For TaMo (CsCl type), the mean nearest-neighbour distance is to be brought to 2.737 Å, within 0.004 Å, by choosing the thickness of a film with (110) faces. Calculations with PBEsol in VASP at different settings settle the question. Calculations are available only at 4.5, 9, 13.6 and 18.1 Å, so the answer has to be chosen from among these settings.

The first run, at 9 Å, gives 2.708 Å.
Since the result is too low and a single point gives no direction, a second run at 18.1 Å is needed. It yields 2.738 Å.
Since this lies within the tolerance of the target value, we stop here, having made two runs in total.